## Search for a chosen elastic constant C33 among crystals of space group R-3m

Calculations with r2SCAN in the unnamed code search 8 crystals of space group R-3m for an elastic constant C33 of 336.69 GPa, within 10.00 GPa. One candidate is calculated at a time. Earlier calculations give the volume per atom of each candidate. The table below lists them.

```
candidate  volume per atom (Å³)
Sn2SeS3                   24.56
LiInAg6O4                 17.99
LiBiTe2                   29.93
AlGaAu2O4                 11.58
YCuO2                     15.31
Pt4GeTe5                  22.03
Li2HCl                    13.15
MgSn2P2                   22.35
```

Earlier results for crystals of space group R-3m show that those with a larger volume per atom mostly have a lower elastic constant C33. This trend guided the choice of candidates. The first candidate is LiInAg6O4. Its elastic constant C33 is 66.59 GPa. This is too low. A crystal with a smaller volume per atom is next. This is AlGaAu2O4, with a volume per atom of 11.58 Å³. It gives 490.27 GPa. A linear estimate from the last two results gives a volume per atom of about 13.90 Å³. The closest remaining crystal is Li2HCl, at 13.15 Å³. Its result is 67.16 GPa. Of the values computed in three runs, the one for AlGaAu2O4 (490.27 GPa) came closest. By those results and the search rule, the wanted crystal should have a volume per atom between 11.58 Å³ and 13.15 Å³. No untried candidate falls there, so the search ends without a result.